Biaxial strain in the (0001) plane as a control on the band gap of Ga4In4Se7S (P3m1)

Which biaxial strain in the (0001) plane gives Ga4In4Se7S (P3m1) a band gap of 0.327 eV, within 0.020 eV, is the question here, and calculations with PBEsol+D3 in GPAW settle it. The crystal structures rest on a relaxation with r2SCAN+D3(BJ), carried out before the present calculations. Runs are available at -1.5, -0.75, 0, +0.75 and +1.5 % and at no other settings.

The search starts at 0 %, where the result is 0.458 eV. We need a second point to find the direction, as the result is too high. At -1.5 %, the calculation yields 0.727 eV. From the last two runs, a linear estimate gives about +0.73 %. The nearest setting we can use is +0.75 %, which yields 0.339 eV. The value now falls within the tolerance, which ends the search after three runs.